Calculations with VASP 6.6.1 at the PBE level are employed to determine the strain along [1-100] under uniaxial stress at which the volume per atom of Sr3MgPtO6 (R-3c) equals 13.927 Å³ within 0.010 Å³. Calculations are available only at -2.4, -1.6, -0.8 and 0 %, so the answer has to be drawn from these settings.

A calculation at -0.8 % provides the starting value of 13.897 Å³.

The result so far was too low, and since stretching a crystal usually gives it more volume, the next run used 0 %, which gave 13.952 Å³. The search thus closed without success. Between the adjacent settings -0.8 % and 0 % the result passes through the target of 13.927 Å³, yet neither of them lies within the tolerance. The nearer is 0 %, which gives 13.952 Å³, and linear interpolation between the two results points to a setting of about -0.36 %.